**Search over shear strain between [001] and [010] for a wanted mean nearest-neighbour distance in CoCu (C2/m)**

Goal: the shear strain between [001] and [010] at which CoCu (C2/m) has a mean nearest-neighbour distance of 2.4943 Å, within 0.0020 Å. Calculations with EAM in LAMMPS 22 Jul 2025. Choice of setting is restricted to 0, +1.12, +2.25 and +3.38 %.

Start at 0 %, giving 2.5119 Å. Too high at the first run, which used the outermost setting. The next run therefore uses +2.25 % and gives 2.5007 Å. By a linear estimate the target lies at about +3.5 %. Next run at +3.38 %, the nearest setting: 2.4887 Å. No setting meets the target. The target of 2.4943 Å lies between the results for +2.25 % and +3.38 %, but neither is within tolerance. Closest is +3.38 %, with 2.4887 Å. A straight line between the two results reaches the target at about +2.9 %.